One at a time, 13 films with (11-20) faces are calculated with PBEsol+D3(BJ) in VASP until one has an ionisation energy of 6.007 eV, within 0.060 eV. Geometries come from an earlier relaxation with PBE. From earlier calculations, the candidates have the following values of band gap.

```
candidate         crystal structure   film  band gap (eV)
Ga5As2P3(11-20)                 R3m  7.9 Å            1.1
Bi(11-20)                      R-3m  6.9 Å            0.2
ZnCdO2(11-20)                  P3m1  5.2 Å            1.1
AlInAs2(11-20)                  R3m  4.2 Å            1.7
Hg5Te3Se2(11-20)                R3m  9.2 Å            0.6
MgZnSe2(11-20)                 P3m1  8.3 Å            2.3
Ca2TeSe(11-20)                 R-3m  8.7 Å            1.8
Cd2SeS(11-20)                  P3m1  6.4 Å            1.8
Al2InN3(11-20)                 P3m1  9.8 Å            1.1
ZnCdTe2(11-20)                  R3m  6.8 Å            1.5
K2Ge2CS(11-20)                 P3m1  7.0 Å            0.3
Al2CS(11-20)                    R3m  8.7 Å            0.6
Ga2BiAs(11-20)                 P3m1  6.5 Å            0.3
```

Earlier results for films with (11-20) faces show that those with a larger band gap mostly have a higher ionisation energy. This guides the choice here, though the rule is drawn from films with (11-20) faces only.

The first candidate is K2Ge2CS(11-20), with an ionisation energy of 1.605 eV.

Since the value is too low, Ca2TeSe(11-20) is chosen for its larger band gap of 1.8 eV. Its result is 4.530 eV.

That is too low, so next comes a crystal with a larger band gap: MgZnSe2(11-20), at 2.3 eV. It gives 6.067 eV.

That result meets the target of 6.007 eV, and the search stops after three runs.